**Setting the mean nearest-neighbour distance of In4BP5 (Cm) by means of share of In replaced by Al**

The task is to find the share of In replaced by Al at which the mean nearest-neighbour distance of In4BP5 (Cm) reaches 2.2873 Å, within 0.0050 Å. Calculations with vdW-DF-C09 in SIESTA answer this. Calculations are available only at 0, 25, 50, 75 and 100 %.

Run 1 is at 100 % and gives 2.2309 Å. A value that is too low came from the first run. That run used a setting at the end of the range. The remaining candidates all lie on one side. 75 % comes next. The result is 2.2467 Å. A linear estimate gives about 11 %. The run is made at 0 %, as close as the settings allow. The result is 2.3375 Å. The last two runs define a straight line. It meets the target at about 41 %. The next run is at 50 %, the nearest available setting, and gives 2.2648 Å. The straight line through the last two points gives 35 %. The nearest possible setting is 25 %. There the value is 2.2839 Å. This value is close enough to the target. The search is complete.

All runs are collected in the following table. They appear in the order in which they were carried out.

| share replaced (%) | mean nearest-neighbour distance (Å) |
|---|---|
| 100 | 2.2309 |
| 75 | 2.2467 |
| 0 | 2.3375 |
| 50 | 2.2648 |
| 25 | 2.2839 |